Matching a required band gap within crystals of space group C2/m

Which of 11 crystals of space group C2/m has a band gap of 2.413 eV, within 0.200 eV? Band gap is calculated for one candidate at a time with HSE06@PBE in GPAW. Before the property calculations, each structure was relaxed with PBEsol.

The candidates and their known mean atomic mass:

```
candidate   mean atomic mass (u)
Mg8ZnCdO10                 26.61
TlBiTeSe                  154.98
Ca3PbO4                    48.93
CdPb3Te4                  155.55
LaY5Nb2O14                 45.15
TaNbO5                     50.55
NaAgO2                     40.71
CdSbS2Br                   75.64
BaSnP2O8                   37.16
Ge2OF5                     32.03
Na2ZnSnO4                  36.76
```

For crystals of space group C2/m, earlier results indicate that the band gap is mostly smaller where the mean atomic mass is higher. Candidates are selected accordingly. The search starts with Ge2OF5, which gives 4.765 eV. Since the value is above the target, CdSbS2Br is chosen for its higher mean atomic mass (75.64 u). Result: 2.320 eV. This is the crystal being searched for, and the search ends.